**Screening crystals with the zinc-blende structure by mean nearest-neighbour distance**

Among 8 crystals with the zinc-blende structure, one with a mean nearest-neighbour distance of 2.6337 Å (tolerance 0.0300 Å) is sought. Each candidate is calculated separately, LDA in CP2K 2026.2.

Known mean atomic mass of each candidate:

```
candidate  mean atomic mass (u)
CuO                          40
FeSe                         67
CuSe                         71
MgO                          20
SnS                          75
ScP                          38
CuS                          48
SnO                          67
```

In earlier results for crystals with the zinc-blende structure, mean atomic mass and mean nearest-neighbour distance mostly rise together: a higher mean atomic mass goes with a larger mean nearest-neighbour distance. The next candidate is chosen on that basis. The first candidate is SnS. Its mean nearest-neighbour distance comes out as 2.7509 Å. Above target. Next is FeSe, with a lower mean atomic mass of 67 u: 2.2342 Å. Linear estimate: target near mean atomic mass 73 u. CuSe, at 71 u, is closest among those left and gives 2.3297 Å. After three runs, no crystal was found. The search rule and the results point to a mean atomic mass from 71 u to 75 u. No remaining candidate lies in that window. Closest so far: SnS, with 2.7509 Å.